Of 12 crystals of three elements, which reaches an effective electron mass of 0.67 mₑ, within 0.03 mₑ? Calculations with r2SCAN+rVV10 in VASP 6.6.1 answer this, one candidate at a time. All calculations used structures relaxed earlier with PBEsol.

Earlier calculations give the band gap for each candidate, as follows.

| candidate | structure | band gap (eV) |
|---|---|---|
| ZrSO | I-4m2 | 0.6 |
| Si2CO6 | C222 | 6.5 |
| GeTeO4 | Cmmm | 0.7 |
| Ti3GeO8 | Immm | 1.9 |
| AlGa5Sb6 | P3m1 | 0.4 |
| HfSi3O8 | C2 | 5.6 |
| CaPbF4 | R-3m | 4.9 |
| Mg4HgTe5 | R3m | 1.1 |
| YScN2 | P3m1 | 0.3 |
| MgZn5O6 | C222 | 1.5 |
| SrWO4 | I4_1/a | 4.7 |
| Al2AsP | R3m | 1.6 |

The choice is guided by earlier results for crystals of three elements: a larger band gap usually comes with a larger effective electron mass. Ti3GeO8 is calculated first and gives 0.93 mₑ. Too high. Next is a crystal with a smaller band gap: MgZn5O6, at 1.5 eV. It gives 0.22 mₑ. Following a linear estimate, the target should lie at a band gap of about 1.8 eV. No remaining crystal is closer to this than Al2AsP, at 1.6 eV. Its result is 0.32 mₑ. The three runs ended without a result for 0.67 mₑ. No untried candidate has a band gap between 1.6 eV and 1.9 eV, the range in which the results and the search rule place the wanted crystal. The closest was Ti3GeO8, with 0.93 mₑ.